# Searching crystals with the cubic Laves structure for a crystal with a given maximum atomic spin moment

Which of 9 crystals with the cubic Laves structure has a maximum atomic spin moment of 1.3 μB, within 0.2 μB? We calculate the maximum atomic spin moment one candidate at a time with r2SCAN in VASP 6.6.1. The crystal structures come from an earlier relaxation with PBEsol. For each candidate, the density of states near the Fermi level is already known from earlier calculations:

```json
[
  {"candidate": "Ti2Ta", "DOS within 0.2 eV of the Fermi level (states/eV per atom)": 1.251},
  {"candidate": "ZrFe2", "DOS within 0.2 eV of the Fermi level (states/eV per atom)": 0.536},
  {"candidate": "GdPt2", "DOS within 0.2 eV of the Fermi level (states/eV per atom)": 0.401},
  {"candidate": "HfCo2", "DOS within 0.2 eV of the Fermi level (states/eV per atom)": 0.481},
  {"candidate": "Fe2Ni", "DOS within 0.2 eV of the Fermi level (states/eV per atom)": 0.725},
  {"candidate": "GdNi2", "DOS within 0.2 eV of the Fermi level (states/eV per atom)": 0.429},
  {"candidate": "ScFe2", "DOS within 0.2 eV of the Fermi level (states/eV per atom)": 0.476},
  {"candidate": "TaCo2", "DOS within 0.2 eV of the Fermi level (states/eV per atom)": 0.794},
  {"candidate": "GdZn2", "DOS within 0.2 eV of the Fermi level (states/eV per atom)": 0.497}
]
```

Earlier results for crystals with the cubic Laves structure show that those with a higher density of states near the Fermi level mostly have a smaller maximum atomic spin moment, and this guides the choice. We start with ZrFe2, which gives 2.2 μB. To bring the value down, we take Fe2Ni, a crystal with a higher density of states near the Fermi level of 0.725 states/eV per atom. The result is 2.5 μB. For Fe2Ni, the value moves the wrong way despite its density of states near the Fermi level. So density of states near the Fermi level is not the only factor, and the search continues. We are above the target and move to a higher density of states near the Fermi level: TaCo2, at 0.794 states/eV per atom, yields 1.4 μB. This crystal is the one the search looks for, so it ends here.